## Defect formation energy among germanium vacancies in crystals that contain lead

Search among 9 germanium vacancies in crystals that contain lead for a defect formation energy of 2.49 eV, within 0.10 eV. Each defect formation energy is calculated separately, with PET-OMat-S in UPET. Below is the outward shift of the neighbours for each candidate, taken from earlier calculations.

\begin{tabular}{lrrr}
\hline
candidate & crystal structure & defect & mean outward shift of neighbours (Å) \\
\hline
Si4Ge5Pb & R3m & Ge vacancy (site 4 of 5), cell of 29 atoms & -0.63 \\
Ge11Pb & P3m1 & Ge vacancy (site 5 of 11), cell of 47 atoms & -0.15 \\
PbGeO3 & R3c & Ge vacancy, cell of 29 atoms & 0.23 \\
Si5Ge5Pb2 & P3m1 & Ge vacancy (site 5 of 5), cell of 35 atoms & -0.26 \\
GePb3C2 & P3m1 & Ge vacancy, cell of 23 atoms & -0.33 \\
Ge2PbC3 & P3m1 & Ge vacancy (site 2 of 2), cell of 23 atoms & 0.07 \\
GePb2 & I-4m2 & Ge vacancy, cell of 29 atoms & -0.53 \\
SiGe2Pb & P3m1 & Ge vacancy (next to 1 Pb and 3 Si), cell of 31 atoms & -0.51 \\
GePb & zinc blende & Ge vacancy, cell of 31 atoms & -0.46 \\
\hline
\end{tabular}

Earlier data on germanium vacancies in crystals that contain lead help here. Those with a larger outward shift of the neighbours tend to have a higher defect formation energy. So the outward shift of the neighbours points to the next candidate.

1. Start with the Ge vacancy in Ge2PbC3. Result: 3.92 eV.
2. The last result is too high. So a crystal with a smaller outward shift of the neighbours is next: the Ge vacancy in Ge11Pb, with -0.15 Å. It gives 2.41 eV.

The result is within the tolerance. The search ends with this crystal.